Among 12 crystals that contain selenium, we looked for a crystal whose minimum direct gap came to 2.8 eV, to within 0.1 eV, running PBE in VASP 6.6.1 for one candidate at a time. The geometries came from an earlier relaxation with PBEsol.

For every candidate the mean atomic mass was on hand from the start, listed in the table below.

```
candidate    structure  mean atomic mass (u)
Zn2Cd2SeS3        P3m1                    66
Zn6SeS5          P-4m2                    53
Cd8SeS7           P3m1                    75
ZrHfSn2Se8          C2                    95
Pb4SeS3           R-3m                   125
Mg5Se2S3            Cm                    38
Zn2SeS             R3m                    60
Pb3SeS2          P-3m1                   127
RbBSe3          P2_1/c                    67
ScGe2Sb3Se8       C222                    85
Sb2Se3            P6_1                    96
HgPbSeS           P3m1                   130
```

Among crystals that contain selenium, earlier results showed a higher mean atomic mass mostly going with a smaller minimum direct gap, and that guided which candidate we picked.

First up was ScGe2Sb3Se8. Its minimum direct gap was 0.2 eV.

It was too low, so we went for a crystal with a lower mean atomic mass. That was Zn6SeS5, at 53 u, and it came out at 2.0 eV.

From the last two results, a straight line gave about 39 u as the mean atomic mass to aim for. Among the remaining crystals Mg5Se2S3 was closest, at 38 u, and it gave 2.9 eV.

That matched 2.8 eV, which made this the crystal we had been after.